# Hunting for a particular formation energy among crystals that contain aluminium

Which of 12 crystals that contain aluminium has a formation energy of -0.4354 eV/atom, to within 0.0200 eV/atom? To find out, the formation energy is calculated for one candidate at a time with MS2 in GPAW 26.7.0. Previous calculations supply the volume per atom of all the candidates, gathered in the table below.

```
candidate              volume per atom (Å³)
ScAl2InN4 (P4mm)                       10.3
AlGaAg2Se4 (I-4)                       24.6
ScAl2GaN4 (P4mm)                        9.5
Zr3Al3Cu2Pt (P-62m)                    16.8
TaAlPt (half-Heusler)                  18.1
Al2SbAs (P-4m2)                        26.0
VAlRe2 (F-43m)                         14.0
AlIr (CsCl type)                       13.4
Al4SeCN2 (I-42m)                       13.2
AlIn3P4 (P-43m)                        24.2
Al4SeC2S (I-4)                         15.8
AlGaInAsP2 (Pmm2)                      22.9
```

The choice is guided by what earlier results show for crystals that contain aluminium: those with a larger volume per atom mostly also have a higher formation energy. The search opens with AlIn3P4, and the result is -0.3679 eV/atom. That is too high, so the next candidate should have a smaller volume per atom: AlGaInAsP2, with 22.9 Å³. It gives -0.4329 eV/atom. This crystal is the one the search set out to find.